This search finds the biaxial strain in the (0001) plane that gives WTeS (P-6m2) a strain normal to the plane of −0.42 %, within 0.09 %. Each run is a PBE+D3(BJ) calculation in VASP. The accessible settings are limited to -2.4, -1.2, +1.2 and +2.4 %.

The search starts at +2.4 %, which gives −0.87 %.

It is known that a crystal that is stretched in a plane usually gets thinner across it. The value so far is too low, so the search continues with +1.2 %, which yields −0.43 %.

This is within the tolerance, so the search ends.